Selection among crystals that contain nickel by maximum atomic spin moment

Which of 11 crystals that contain nickel has a maximum atomic spin moment of 0.8 μB, within 0.1 μB? The maximum atomic spin moment is calculated with PBE in VASP, one candidate at a time.

For each candidate, the table lists the density of states near the Fermi level obtained in earlier calculations.

| candidate | structure | DOS within 0.2 eV of the Fermi level (states/eV per atom) |
|---|---|---|
| Fe2Ni | antifluorite | 1.1 |
| FeCoNi2 | P-3m1 | 1.1 |
| Cd2Co3Ni3C2 | P4mm | 0.8 |
| MnNiPdGe | F-43m | 0.6 |
| Co3Ni2Pd2 | R3m | 1.3 |
| Mn2Ni4HgGe | R-3m | 0.7 |
| FeNi3Pd3Pt | P-4m2 | 1.3 |
| Mn2Fe3Ni5 | P2/m | 0.7 |
| Ni2PdPt | R3m | 1.5 |
| CoNiPt | P2/m | 1.2 |
| Mn2Fe2Ni3Pd | Pmmm | 1.1 |

For crystals that contain nickel, earlier results suggest that a higher density of states near the Fermi level usually comes with a smaller maximum atomic spin moment, so the choice follows that trend. The first candidate is FeNi3Pd3Pt. Its maximum atomic spin moment comes out as 3.1 μB. This is too high, so a crystal with a higher density of states near the Fermi level is taken next: Ni2PdPt, with 1.5 states/eV per atom. It gives 0.8 μB. With a result this close to 0.8 μB, this crystal is the one looked for, and the search is complete.